Which of 12 crystals that contain niobium has a volume per atom of 12.10 Å³, within 0.20 Å³? We calculate the volume per atom for one candidate at a time, using OFR2 in VASP 6.6.1.

Each candidate comes with a known mean atomic mass, as listed here.

| candidate | structure | mean atomic mass (u) |
|---|---|---|
| NbCoSi | half-Heusler | 60.0 |
| Nb6AlSb | Pm-3 | 88.3 |
| Nb2Al3Ni | P6_3/mmc | 54.2 |
| TiNbAl6 | P4/mmm | 37.8 |
| BaSrNbAlO6 | F-43m | 44.1 |
| NbCrMo | Imma | 80.3 |
| Nb7Mo | I4/mmm | 93.3 |
| TaNb7 | I4/mmm | 103.9 |
| TaNbIn2O8 | P2 | 52.6 |
| Nb3Sn | Pm-3n | 99.4 |
| NbCoGe | half-Heusler | 74.8 |
| Nb2CN | Imm2 | 53.0 |

For crystals that contain niobium, earlier results suggest a pattern. Where the mean atomic mass is higher, the volume per atom is mostly larger as well. We let this guide the search. We start the search with TaNb7 and obtain 17.68 Å³. That is too high, so next we pick a crystal with a lower mean atomic mass: TaNbIn2O8, at 52.6 u. It gives 12.08 Å³. TaNbIn2O8 meets the target with 12.08 Å³. The search ends after two runs.